The aim here is to find the biaxial strain in the (010) plane that gives ReMo3S8 (Imm2) a volume per atom of 18.1 Å³, within 0.1 Å³. I ran the calculations with r2SCAN+D3(BJ) in VASP 6.6.1. Runs can be done at -2, -1, 0, +1 and +2 % and at no other setting.

I began with a run at 0 % and got 17.8 Å³. At this point the result was too low. It is known that stretching a crystal usually gives it more volume, and that told me which side to search on. The next setting was +2 %, with a result of 18.4 Å³. Drawing a straight line through the last two results, I expected the target near +1.0 %. The closest setting I could use was +1 %, which gave 18.1 Å³. Since this lies within the tolerance, no further runs were needed. The search took three runs in total.

The table below lists every run described above, in the order in which I made them.

| strain (%) | volume per atom (Å³) |
|---|---|
| 0 | 17.8 |
| 2 | 18.4 |
| 1 | 18.1 |